Which of these 10 crystals that contain oxygen has a minimum direct gap of 3.844 eV, give or take 0.100 eV? We go through them one by one, computing the minimum direct gap with PBEsol in the unnamed code.

Earlier calculations provide the formation energy for all of the candidates, collected in this table:

```
candidate,formation energy (eV/atom)
MgZn2Cd3O6 (P31m),-1.396
Ba2CuO2F (R-3m),-2.400
Mg2Zn2CdO5 (Imm2),-1.828
LuGaO3 (C2/m),-2.752
BaZr2PbO6 (I-42m),-2.948
Lu4Y2O9 (R3),-3.563
YNbO4 (I4_1/a),-3.245
SrZr2PbO6 (P4/mmm),-2.903
HfO2 (P4_2/nmc),-3.521
ScTaO4 (C2/c),-3.219
```

Earlier results for crystals that contain oxygen show that a higher formation energy mostly goes with a smaller minimum direct gap, and we use that to pick the next candidate.

1. The first candidate is Ba2CuO2F, with a minimum direct gap of 2.252 eV.
2. The value is too low. The next choice is therefore ScTaO4, which has a lower formation energy of −3.219 eV/atom, and its result is 3.852 eV.

That matches the target of 3.844 eV, so this is the crystal the search was after.